# The pressure at which PbTiO3 (cubic perovskite) reaches a given mean nearest-neighbour distance

At what pressure does the mean nearest-neighbour distance of PbTiO3 (cubic perovskite) come to 2.113 Å, within 0.002 Å? This is answered by calculations with PBEsol, carried out in ABINIT 10.8.3. The data set contains runs for 0, 2.5, 5 and 10 GPa, and for no other settings.

At 0 GPa, the first calculation gives 2.121 Å. Because pressure usually brings the atoms closer together, a value that is too high tells us which side to search next. The next setting is 5 GPa, with a result of 2.104 Å. The last two runs define a straight line that meets the target at about 2.4 GPa. The nearest setting available is 2.5 GPa, where the calculation gives 2.112 Å. Since this falls within the tolerance, the search is complete.

All runs from this section appear in the table that follows, listed in the order they were made.

```
pressure (GPa),mean nearest-neighbour distance (Å)
0,2.121
5,2.104
2.5,2.112
```